Finding a set maximum gap near the Fermi level among gallium-doped crystals

Task: among 11 gallium-doped crystals, find one with a maximum gap near the Fermi level of 1.02 eV, within 0.20 eV. Method: LDA. Program: VASP. One candidate per run.

Earlier calculations give the change in volume per atom of each candidate. The table lists them.

| candidate | crystal structure | defect | change in volume (%) |
|---|---|---|---|
| SiGe | Cc | Ga-doped, cell of 32 atoms | 0.343 |
| Si3N4 | I-43d | Ga-doped, cell of 28 atoms | 1.995 |
| Ge3Sn3N8 | Pm | Ga-doped, cell of 28 atoms | −1.420 |
| SiO2 | I-42d | Ga-doped, +1% biaxial strain in the (001) plane, cell of 24 atoms | 3.053 |
| ScAlO3 | R3c | Ga-doped, cell of 40 atoms | 1.193 |
| MgZn2S3 | P3m1 | Ga-doped, +1% biaxial strain in the (0001) plane, cell of 24 atoms | 0.700 |
| Mg2SiGeO6 | R3 | Ga-doped, cell of 40 atoms | 1.894 |
| HfGeO4 | Cmmm | Ga-doped, cell of 24 atoms | 1.120 |
| GeO2 | P4_2/mnm | Ga-doped, cell of 24 atoms | 1.222 |
| GeSn3O8 | Immm | Ga-doped, cell of 24 atoms | −1.732 |
| Sc2AlN3 | Cmcm | Ga-doped, cell of 24 atoms | 0.786 |

The choice uses a trend seen before in gallium-doped crystals. Crystals of this kind with a larger change in volume per atom mostly have a larger maximum gap near the Fermi level.

The search starts with Ga-doped Sc2AlN3. Result: 0.30 eV. Below the target. Next candidate: Ga-doped GeO2, with a larger change in volume per atom of 1.222 %. Result: 2.05 eV. A straight line through the last two results puts the target at a change in volume per atom of about 0.965 %. Closest among those left is Ga-doped HfGeO4 (1.120 %), which gives 2.05 eV. Result: no match found. The target was 1.02 eV. The search rule and the completed runs place the expected change in volume per atom between 0.786 % and 1.120 %. None of the remaining candidates falls in that interval. Closest value: 0.30 eV, for Ga-doped Sc2AlN3.